# Strain along [0001] under uniaxial stress as a control on the mean nearest-neighbour distance of Zn3GaInO6 (R3m)

We ask at which strain along [0001] under uniaxial stress the mean nearest-neighbour distance of Zn3GaInO6 (R3m) reaches 1.9805 Å, within 0.0020 Å, and answer this with PET-MAD-S 1.6 calculations in UPET. No settings other than -3, -1.5, 0, +1.5 and +3 % were considered in the runs.

The first run, at 0 %, gives 1.9716 Å.

The current value is too low, and the physics offers a clear guide here: stretching a crystal usually moves its atoms apart. Following this, the search turns to +1.5 %, where the value is 1.9815 Å.

This meets the target of 1.9805 Å within the tolerance, which concludes the search after two runs.

To reach exactly 1.9805 Å, an interpolation between the runs suggests a setting of about +1.35 %.